# Selecting from crystals of space group Pm by shear modulus

This search goes through 10 crystals of space group Pm to find one whose shear modulus is 26.7 GPa, within 2.0 GPa. Candidates are run one at a time with PET-OMat-S in UPET 0.3.1.

The table below lists the mean nearest-neighbour distance of every candidate, as known from earlier calculations.

```
candidate      mean nearest-neighbour distance (Å)
ScAlGa4In2As8                                 2.52
Zn5HgTe6                                      2.69
Li8Ga2Au4AsP                                  2.63
FePd3B4                                       2.00
VPd2PtSi4                                     2.47
Fe3NiB4                                       1.96
Al4NiCuRhRu                                   2.54
ZrCu2PbS4                                     2.40
TaNb2PdSi4                                    2.54
PtIr3Ge4                                      2.50
```

Earlier results for crystals of space group Pm show that those with a larger mean nearest-neighbour distance mostly have a lower shear modulus. This guides which candidate to try next. Our first calculation, for Fe3NiB4, gives a shear modulus of 141.4 GPa. That is too high, so the next candidate has a larger mean nearest-neighbour distance: Zn5HgTe6, with 2.69 Å. It gives 18.7 GPa. From a straight line through the last two points, the target should lie near a mean nearest-neighbour distance of 2.64 Å. Among the remaining candidates, Li8Ga2Au4AsP (2.63 Å) is closest, and it yields 21.7 GPa. A straight line through the last two results puts the target at a mean nearest-neighbour distance of about 2.53 Å. Of the candidates left, ScAlGa4In2As8 comes nearest (2.52 Å), and it gives 25.3 GPa. This is the crystal the search was looking for.